Which of 11 crystals of space group R3m had a maximum zone-centre phonon frequency without LO shift of 1395.9 cm⁻¹, to within 30.0 cm⁻¹, was determined by calculating one candidate at a time with MACE-MPA-0 in MACE.

The mean atomic mass was already known for every candidate, as listed below.

| candidate | mean atomic mass (u) |
|---|---|
| Cu5Se2S3 | 57.2 |
| Fe2Co2Ni | 57.6 |
| Ga2BiSb | 117.5 |
| BaHfN2 | 86.0 |
| CaCO3 | 20.0 |
| CoNi2Pd | 70.7 |
| Be3HgTe2S2 | 68.4 |
| Cd4HgSe2S3 | 90.4 |
| Si13Ge | 31.3 |
| SrTiNi2Sb2 | 82.7 |
| CdSiN2 | 42.1 |

In earlier results for crystals of space group R3m, those with a higher mean atomic mass had mostly shown a lower maximum zone-centre phonon frequency without LO shift. The candidates were selected on this basis.

The search started with CdSiN2, for which the result was 979.0 cm⁻¹. The value lay below the target. CaCO3, with a lower mean atomic mass of 20.0 u, was calculated next and gave 1414.0 cm⁻¹. This crystal was the one sought, and no further candidates were examined.